## Matching a target minimum direct gap within crystals that contain indium

Question: which of 11 crystals that contain indium has a minimum direct gap of 0.44 eV, within 0.06 eV? The minimum direct gap is calculated with rSCAN in GPAW, one candidate at a time. Before these calculations, the crystal structures had been relaxed with r2SCAN. Known mean atomic mass of the candidates:

| candidate | structure | mean atomic mass (u) |
|---|---|---|
| In2AsP | R3m | 83.88 |
| YScInN3 | Imm2 | 48.45 |
| AlIn3As2P2 | C2 | 72.90 |
| LaSc4InN6 | C2/m | 43.13 |
| In5As3P2 | C2 | 86.08 |
| MgIn4CdSe8 | F-43m | 87.70 |
| ScGa2In3N6 | C2/m | 51.08 |
| ScInCu2O4 | C2/m | 43.86 |
| BeIn2P2S | P-6m2 | 55.44 |
| Al2GaInN4 | P3m1 | 36.82 |
| GaIn5N6 | P3m1 | 60.66 |

The choice is guided by earlier results for crystals that contain indium: a higher mean atomic mass has mostly come with a smaller minimum direct gap.

1. ScInCu2O4 comes first. Its minimum direct gap is 1.59 eV.
2. This is too high. The next candidate should have a higher mean atomic mass. AlIn3As2P2, at 72.90 u, gives 1.11 eV.
3. The result is too high. Next comes In5As3P2, whose mean atomic mass is higher (86.08 u). It gives 0.41 eV.

In5As3P2 gives 0.41 eV and meets the target, after three runs.